For PdTe (rock salt) we set out to find the biaxial strain in the (001) plane at which its mean nearest-neighbour distance reaches 2.7394 Å, within 0.0010 Å, by calculation with PBEsol in VASP 6.6.1. Our runs are restricted to 0, +0.5, +1 and +1.5 %, which means any answer must come from among these points.

At 0 %, the first calculation returned 2.7530 Å.

Since the first result was too high and had come from a setting at the edge of the range, every remaining candidate lay on a single side of it. The search moved to +1 %, and this run gave 2.7397 Å. This lies within the tolerance, so the search ended here after two runs.